We search for the biaxial strain in the (100) plane that brings the band gap of NaSbBr2Cl2 (Pm) to 1.604 eV, allowing 0.010 eV, using PBE+D3(BJ) in VASP. Calculations can be done at 0, +1, +2 and +3 % only, which sets the resolution of the answer.

Starting from +2 %, the calculation returns 1.666 eV. The first value is too high, and one point gives no direction. The run at +1 % returns 1.730 eV.

A straight line through the last two runs reaches the target at about +3.0 %. The nearest available setting is +3 %, which gives 1.603 eV. That meets the target of 1.604 eV within the tolerance. The search ends after three runs.

Every run described above appears in the following table, in order of execution.

```json
[
  {"strain (%)": 2, "band gap (eV)": 1.666},
  {"strain (%)": 1, "band gap (eV)": 1.730},
  {"strain (%)": 3, "band gap (eV)": 1.603}
]
```